Problem: for Al3Ga5N8 (Cm), which biaxial strain in the (001) plane brings the volume per atom to 10.95 Å³ within 0.04 Å³? Each trial is a MACE-MPA-0 calculation in MACE. Only the settings -2.4, -1.2, 0, +1.2 and +2.4 % can be used for runs.

At -1.2 %, the first run gives 11.09 Å³.

So far the result is too high, and stretching a crystal usually gives it more volume. This points to -2.4 %, which gives 10.87 Å³.

Neither -2.4 % nor -1.2 % is within the tolerance, although 10.95 Å³ lies between their results. Of the two, -2.4 % is closer, with 10.87 Å³. Straight-line interpolation puts the target at about -2.0 %.